## Search among crystals that contain nitrogen for a chosen electronic permittivity

Which of 9 crystals that contain nitrogen has an electronic permittivity of 4.8, within 0.2? The electronic permittivity is calculated for one candidate at a time with r2SCAN in the unnamed code. Structures were relaxed beforehand with PBEsol. Earlier calculations provide these values of the minimum direct gap:

| candidate | structure | minimum direct gap (eV) |
|---|---|---|
| Sc3InN4 | C2/m | 1.79 |
| Sc3GaN4 | C2/m | 1.71 |
| Si3N4 | I-43d | 4.89 |
| Ge3N4 | I-43d | 2.39 |
| Si3N4 | P31c | 5.37 |
| MgScGaSnN4 | Pm | 1.68 |
| Ge3N4 | P6_3/m | 2.60 |
| MgSiN2 | R-3m | 5.97 |
| Hf3Si3N8 | P-6 | 2.81 |

Earlier data on crystals that contain nitrogen link the minimum direct gap to the electronic permittivity. A larger minimum direct gap there mostly means a lower electronic permittivity. This directs the search.

First candidate: Sc3GaN4, with an electronic permittivity of 8.7. This is too high. A crystal with a larger minimum direct gap is next: MgSiN2, with 5.97 eV. It gives 4.8. That is close enough to 4.8. This crystal is the one looked for.